Among 12 crystals of space group P-3m1 that contain copper, one with a mean nearest-neighbour distance of 2.4188 Å (tolerance 0.0200 Å) is sought. Each candidate is calculated separately, r2SCAN in VASP. Already available for all candidates is the mean atomic mass:

| candidate | mean atomic mass (u) |
|---|---|
| In3Cu2 | 94.3 |
| Co2NiCu3 | 61.2 |
| InCu | 89.2 |
| Cu5AgSn6 | 94.8 |
| Cu5PdSn6 | 94.7 |
| Cu3Pt2 | 116.2 |
| Cu5Au3Sb8 | 117.7 |
| CeCuSnH | 80.8 |
| TiNb3Al2Cu6 | 63.5 |
| In4Cu7Au | 91.8 |
| InCu2 | 80.6 |
| ZnCu2O3 | 40.1 |

Earlier results for crystals of space group P-3m1 that contain copper show that those with a higher mean atomic mass mostly have a larger mean nearest-neighbour distance. This guides the choice of the next candidate.

ZnCu2O3 is calculated first and gives 2.1078 Å. Too low, so a crystal with a higher mean atomic mass is next: InCu2 (mean atomic mass 80.6 u). It gives 2.5894 Å. Drawing a straight line through the last two results gives about 66.3 u for the mean atomic mass. Of those left, TiNb3Al2Cu6 (63.5 u) is nearest: 2.6259 Å. The result for TiNb3Al2Cu6 moved away from the target, against the rule of thumb. Mean atomic mass is not all that counts. The search continues. To bring the value down, Co2NiCu3 is chosen for its lower mean atomic mass (61.2 u). Result: 2.4091 Å. The result is close enough to 2.4188 Å, and the search ends with this crystal.